A search among crystals that contain cobalt for a given density

The question here is which of 10 crystals that contain cobalt has a density of 8.723 g/cm³, within 0.200 g/cm³, where the density is calculated with PBEsol in VASP 6.6.1 one candidate at a time.

The following table lists the mean atomic mass of all candidates, which is already available.

| candidate | structure | mean atomic mass (u) |
|---|---|---|
| Co6NiAg | P-6m2 | 65.02 |
| CrCo | P4/mmm | 55.46 |
| La2Ti3CoO10 | I-4m2 | 40.02 |
| Fe3CoNi | Fmm2 | 57.03 |
| Al3CoCu2 | Fmm2 | 44.50 |
| Al4CoNi3 | P4/mmm | 42.87 |
| Co2NiAg | Pmm2 | 71.11 |
| CoPt | C2/m | 127.01 |
| LaCoCuGe2 | I-4m2 | 81.33 |
| CoCu2 | I4/mmm | 62.01 |

Since earlier results for crystals that contain cobalt show that those with a higher mean atomic mass mostly have a higher density, we let the mean atomic mass guide which candidate comes next.

Starting with CoPt, the density is 16.328 g/cm³.

That is too high, so a crystal with a lower mean atomic mass is next: CoCu2, whose mean atomic mass is 62.01 u. It gives 9.329 g/cm³.

Fitting a straight line through the two most recent results gives a mean atomic mass of about 56.38 u, and the nearest remaining candidate, Fe3CoNi at 57.03 u, yields 8.686 g/cm³.

That matches the target of 8.723 g/cm³ closely enough, and this crystal is the one the search was after.